### Identification of a crystal with a given volume per atom among crystals of three elements

Among 12 crystals of three elements, one is sought whose volume per atom equals 21.5 Å³ to within 0.8 Å³. Candidates are calculated in turn with PBE, using VASP.

The following table gives the mean atomic mass of every candidate, which is available beforehand:

| candidate | structure | mean atomic mass (u) |
|---|---|---|
| Y5AlN6 | P4/mmm | 46.3 |
| Sc3B2N | P4mm | 28.4 |
| NiPt3Si4 | P4mm | 94.5 |
| Bi2Te2O | P2_1 | 137.8 |
| Zr2NbTe4 | C2/m | 112.3 |
| Be3Te2O | P4mm | 49.7 |
| In2Te2O | Cmc2_1 | 100.2 |
| Al5GaAs6 | Pm | 54.5 |
| Sn4SeS3 | P4/mmm | 81.2 |
| Ta3B2N | P6mm | 96.4 |
| GaSnH3 | P4/mmm | 38.3 |
| RbTl2N | Amm2 | 127.1 |

Within crystals of three elements, earlier calculations show that a larger volume per atom mostly accompanies a higher mean atomic mass. Candidates are chosen with this in mind. Starting with RbTl2N, one obtains a volume per atom of 36.2 Å³. As the result exceeds the target, the next candidate should have a lower mean atomic mass. Al5GaAs6, with 54.5 u, gives 23.6 Å³. According to a linear estimate, a mean atomic mass of approximately 42.4 u should meet the target. The nearest of the remaining crystals is Y5AlN6, whose mean atomic mass is 46.3 u, and the calculation gives 14.0 Å³. On a linear estimate from the two most recent results, the target corresponds to a mean atomic mass near 52.7 u. The closest remaining candidate is Be3Te2O, at 49.7 u. Its result is 20.5 Å³. The search ends without a match. From the results so far and the rule that guided the search, the wanted crystal should have a mean atomic mass between 49.7 u and 54.5 u. None of the untried candidates falls in that range. The closest result was that of Be3Te2O, at 20.5 Å³.